Search for the share of O replaced by S that brings the density of Zn5CdO6 (P3m1) to 6.16 g/cm³, within 0.09 g/cm³. The values are calculated with LDA in the unnamed plane-wave code. The calculations can be done at 0, 33.3, 50, 83.3 and 100 % and at no other setting.

At 50 %, the first run gives 5.20 g/cm³.

A second run is needed to find the direction, since the value is too low. At 0 % it gives 6.21 g/cm³. This lies within the tolerance. The search ends.